A crystal with a set minimum direct gap, sought among crystals that contain selenium

Sought: which of 10 crystals that contain selenium has a minimum direct gap of 2.0 eV, within 0.1 eV. The minimum direct gap is calculated with PBEsol in the unnamed code, one candidate at a time. The candidates and their formation energy, taken from earlier calculations:

| candidate | structure | formation energy (eV/atom) |
|---|---|---|
| MgBe3SeS3 | R3m | -0.9988 |
| BeCdSeS | Pmm2 | -0.6970 |
| Cu4SeO | P-43m | -0.0927 |
| MgZrSeC | P3m1 | -0.1620 |
| Zn3Be2SeS4 | R3m | -0.8430 |
| AlAgSe2 | P3m1 | -0.5267 |
| Zn3CdTe3Se | P3m1 | -0.4109 |
| LiIn2AgSe4 | I-4 | -0.6058 |
| Cs2NbCuSe4 | Fddd | -0.9713 |
| Zn3TeSeS | P3m1 | -0.5820 |

Earlier results for crystals that contain selenium show that those with a higher formation energy mostly have a smaller minimum direct gap. This was used to guide the choice. Zn3CdTe3Se is calculated first. Its minimum direct gap comes out as 0.2 eV. The result is too low, so a crystal with a lower formation energy is taken next: MgBe3SeS3, with -0.9988 eV/atom. It gives 2.3 eV. Linear estimate: a formation energy of about -0.9148 eV/atom. Nearest remaining candidate: Cs2NbCuSe4, at -0.9713 eV/atom. Result: 2.0 eV. With this, a crystal matching the target of 2.0 eV is identified. The search ends here.